Here the question is at what biaxial strain in the (0001) plane the volume per atom of Os (hcp) comes to 14.4 Å³ within 0.1 Å³, and it is answered by PBEsol calculations run in SIESTA 5.4.2. Runs are restricted to 0, +0.75, +1.5 and +2.25 %.

Starting at 0 %, the calculation yields 13.9 Å³.

So far the result is too low, and stretching a crystal usually gives it more volume. The search therefore moves to +0.75 %, where the value is 14.1 Å³.

Moving in the same direction but further, to +1.5 %, yields 14.2 Å³.

The last step went in the right direction but not far enough, so the next run is at +2.25 %, which gives 14.4 Å³.

With 14.4 Å³ at +2.25 %, the target is met after four runs.